Calculations with r2SCAN+rVV10 in the unnamed code serve to find the pressure that brings the lattice parameter a of Si4Ge5Pb2C (P3m1) to 3.4515 Å, to within 0.0050 Å. Calculations are available only at 0, 1.5, 3, 4.5 and 6 GPa, so the answer must be chosen from these settings.

A first calculation at 4.5 GPa yields 3.3697 Å. It is known that pressure usually shortens the lattice parameters. The present value is too low, so the search moves to 3 GPa and obtains 3.3957 Å.

A straight line through the two latest results gives about −0.2 GPa for the target. The nearest available setting, 0 GPa, yields 3.4545 Å. With this result inside the tolerance, the search stops.

The table below lists all runs described above, in the order in which they were performed.

| pressure (GPa) | a (Å) |
|---|---|
| 4.5 | 3.3697 |
| 3 | 3.3957 |
| 0 | 3.4545 |